Goal: a volume per atom of 13.358 Å³ (tolerance 0.020 Å³) for RuSi (P2_13), by adjusting the strain along [111] under uniaxial stress. Method: PET-OMat-S in UPET 0.3.1. The available settings are limited to -3, -1.5, 0, +1.5 and +3 %, and I have no runs at any other value.

The first run, at 0 %, gave 13.258 Å³. The last value was too low. Because stretching a crystal usually gives it more volume, I chose +1.5 % for the next run, and it gave 13.366 Å³. The result lies within the tolerance of the target, so no further runs are needed.